Among 12 crystals that contain lithium, a crystal with a minimum direct gap of 2.92 eV (tolerance 0.10 eV) was sought. Each candidate was calculated in turn with PBE in ABINIT 10.8.3. The table below records the formation energy of each candidate, as obtained in earlier calculations.

| candidate | structure | formation energy (eV/atom) |
|---|---|---|
| Li6S2ICl | P4/mmm | -1.34 |
| Li2PdH4 | I4/mmm | -0.30 |
| Li2MoSnO6 | R3 | -1.87 |
| LiGaS2 | R3m | -0.86 |
| BaLiAs | P-6m2 | -0.97 |
| LiH | rock salt | -0.42 |
| Li2WSnO6 | R3 | -1.98 |
| Li2ScBiS4 | C2/m | -1.25 |
| LiTaO3 | R-3 | -2.67 |
| KLi6BiO6 | R-3m | -1.67 |
| Na3Li3Sb2 | P3m1 | -0.48 |
| Li2HfWO6 | R3 | -2.58 |

For crystals that contain lithium, earlier results indicated that the minimum direct gap was mostly smaller where the formation energy was higher. The search made use of this. The initial candidate, Li2HfWO6, yielded a minimum direct gap of 3.19 eV. To bring the value down, a higher formation energy was needed. Li2WSnO6, at -1.98 eV/atom, was calculated and returned 2.87 eV. The result met the target of 2.92 eV within the tolerance, so this was the crystal being sought.